## Searching among crystals of space group P6_3mc for a chosen minimum optical phonon frequency

Among 12 crystals of space group P6_3mc, the task is to identify a crystal whose minimum optical phonon frequency equals 76.48 cm⁻¹ within 4.00 cm⁻¹. Each candidate in turn is calculated with PBEsol in the unnamed code. Earlier calculations give the bulk modulus for each candidate, as shown in the following table.

| candidate | bulk modulus (GPa) |
|---|---|
| ZnHgSe2 | 56.0 |
| Zn2CdTe3 | 46.0 |
| HfSiC2 | 171.9 |
| NbNiGe | 183.7 |
| ZrAlWC | 174.7 |
| Mg2Pd3O8 | 135.5 |
| AlGaInSb3 | 48.0 |
| TiSiC2 | 186.7 |
| NaHgP | 33.2 |
| CaCdGeP2 | 53.7 |
| TiMoSiC | 210.2 |
| YScCO | 142.3 |

Earlier results suggest a useful rule for crystals of space group P6_3mc: where the bulk modulus is higher, the minimum optical phonon frequency is mostly higher as well. The search followed this rule in choosing candidates.

For TiMoSiC, the first candidate, the minimum optical phonon frequency is 110.72 cm⁻¹. With the result too high, YScCO is chosen next for its lower bulk modulus of 142.3 GPa. It gives 77.07 cm⁻¹. With this result the search is complete: this crystal is the one that was looked for, and it took two runs to find it.